### Finding the thickness of a film with (111) faces that gives Ni (fcc) a chosen density of states near the Fermi level

The density of states near the Fermi level of Ni (fcc) is to be brought to 1.804 states/eV per atom, within 0.004 states/eV per atom, by choosing the thickness of a film with (111) faces. PBE calculations in FLEUR MaX-R8.1 are used. Structure relaxation was done earlier, with PBEsol. Runs can be made at 4, 6, 8 and 10 Å only.

The first run, at 10 Å, gives 1.684 states/eV per atom. A result that is too low at an extreme setting leaves settings on one side only. The search therefore continued with 6 Å. This run gave 1.797 states/eV per atom. The last step went the right way but not far enough. The next run is at 4 Å, further on. It gives 1.806 states/eV per atom. The value is within the tolerance of the target, so the search stopped.